Which of the crystals that contain tin has the wanted minimum direct gap

This entry searches 13 crystals that contain tin for one with a minimum direct gap of 2.675 eV, within 0.200 eV. Candidates are calculated one by one with HSEsol in VASP. Structures were relaxed with PBEsol before these calculations. The mean atomic mass is known for all candidates and is given here.

| candidate | structure | mean atomic mass (u) |
|---|---|---|
| Si3Ge4Sn3 | Cm | 73.1 |
| SnPb4Se5 | I4/mmm | 134.2 |
| Tl2Au2SnS4 | Ibam | 116.6 |
| Mg4SiSnO8 | I-4 | 26.6 |
| NbCoSn | half-Heusler | 90.2 |
| Mg4SiSnO8 | F-43m | 26.6 |
| CdSnPb3S5 | I4mm | 101.3 |
| SnPbBi2O6 | R-3 | 84.0 |
| CaSnO2 | P4mm | 47.7 |
| Si3Ge4Sn | Pmm2 | 61.7 |
| GeSnO2 | P4mm | 55.8 |
| Si2Sn | I4_1/amd | 58.3 |
| ZnSnSb2 | I-42d | 106.9 |

For crystals that contain tin, earlier results indicate that the minimum direct gap is mostly smaller where the mean atomic mass is higher. The search uses this to decide which candidate to try. Starting with NbCoSn gives a minimum direct gap of 1.701 eV. That is too low. So the next candidate has a lower mean atomic mass: Si3Ge4Sn3, with 73.1 u. It gives 0.761 eV. The rule of thumb fails for Si3Ge4Sn3. Its result lies further from the target. Other things than the mean atomic mass matter too. Search continues. Since the value lies below the target, we choose Mg4SiSnO8 (I-4), a crystal with a lower mean atomic mass (26.6 u). It returns 4.544 eV. The last two results, joined by a straight line, point to a mean atomic mass of about 49.6 u. CaSnO2, at 47.7 u, is the closest left. It gives 2.572 eV. That matches 2.675 eV. Search done after four runs.